The goal is a minimum direct gap of 2.71 eV for SnO (single layer), give or take 0.01 eV. The question is what biaxial strain in its plane gets there. We use PBE+D3 calculations in CP2K to find out. Runs were possible at a fixed set of settings only. These were -1.6, -0.8, 0, +0.8 and +1.6 %.

We start at 0 %. The result is 2.81 eV. That is too high. One run does not show which way to go, so we try +0.8 %. It gives 2.87 eV. A linear estimate from the last two results points to about −1.33 %. We run the closest setting, −1.6 %, and get 2.70 eV. That is within the tolerance, and the search ends.